So, for Li2TaNbO6 (R3): which biaxial strain in the (0001) plane brings its density to 5.81 g/cm³, to within 0.01 g/cm³? We'll work it out with LAK, using VASP 6.6.1. Keep in mind that the choices are 0, +0.8, +1.6 and +2.4 %. We can't do a run at any other setting.

We start at 0 % and get 5.87 g/cm³.

We know that stretching a crystal usually lowers its density. With the current value too high, the sensible next step is +0.8 %, and that gives 5.80 g/cm³. So we're within the tolerance, and that ends the search.